What strain along [0001] under uniaxial stress brings the uniaxial stress of Si3Sn (R3m) to -0.548 GPa? We accept anything within 0.100 GPa and find it with CHGNet 0.3.0 calculations in the chgnet package. The list of possible settings is short: -3, -1.5, +1.5 and +3 %. Nothing outside that list can be run.

At +3 %, our first calculation comes out at 1.335 GPa.

The result is too high. It helps to recall that more stretching needs more tensile stress. Following that, we try -1.5 %, which gives -0.518 GPa. This is close enough to -0.548 GPa, and we can stop after two runs.